This search covers 8 crystals of three elements. The target is a Debye temperature of 420 K, within 20 K, and each candidate gets its own PET-OMat-S run in UPET.

The mean atomic mass of each candidate is already known:

```
candidate	mean atomic mass (u)
InAu2Sb3 (Imm2)	145.67
Ni2AsI (P-6m2)	79.80
YSc5N6 (C2/m)	33.14
AlMo2N3 (R32)	43.48
TiCrSe2 (P-3m1)	64.45
WMo3O12 (P1)	41.48
ScCo3P2 (P6/mmm)	47.28
Ti2CrN3 (Immm)	31.63
```

We use a trend from earlier results for crystals of three elements: where the mean atomic mass is higher, the Debye temperature is mostly lower. First candidate: Ti2CrN3, with 762 K. This is too high, so we pick a crystal with a higher mean atomic mass: Ni2AsI, at 79.80 u. It gives 196 K. A straight line through the last two results puts the target at a mean atomic mass of about 60.74 u. Of the remaining crystals, TiCrSe2 comes nearest (64.45 u). It gives 351 K. A line through the last two points suggests a mean atomic mass of roughly 57.62 u. Among those left, ScCo3P2 is closest at 47.28 u and gives 534 K. The search ends without a match. The results so far and the search rule point to a mean atomic mass between 47.28 u and 64.45 u. No untried candidate lies in that range. The closest result was for TiCrSe2, at 351 K.